The aim of this search is to identify, among 8 sheets that contain tin, one whose minimum direct gap equals 0.51 eV to within 0.10 eV. Each candidate was calculated individually with Quantum ESPRESSO 7.5 at the rev-vdW-DF2 level.

For reference, the values of mean nearest-neighbour distance obtained in earlier calculations are summarised below for all candidates.

```
candidate                 form  mean nearest-neighbour distance (Å)
GeSnSe2S2         single layer                               2.5365
GeSn2Se6          single layer                               2.6221
ZrSn2Se6          single layer                               2.7139
SnBiSbTe4             2 layers                               3.0942
ZnSnSeS               2 layers                               2.4944
BaSn2PbF8             2 layers                               2.2784
SnSeS      parallel, Se over S                               2.6446
BaSnF4            single layer                               2.3420
```

Earlier results for sheets that contain tin show that those with a larger mean nearest-neighbour distance mostly have a smaller minimum direct gap, and this trend was used to guide the choice of candidates.

The calculation for SnSeS, the first candidate, gives 1.05 eV.

As the result exceeds the target, we turned to ZrSn2Se6, whose mean nearest-neighbour distance is larger (2.7139 Å). The calculated value is 0.67 eV.

Since the result is too high, a candidate with a larger mean nearest-neighbour distance was selected, namely SnBiSbTe4 (3.0942 Å), which gives 0.45 eV.

Its value matches the target of 0.51 eV within the tolerance, so this is the crystal being looked for.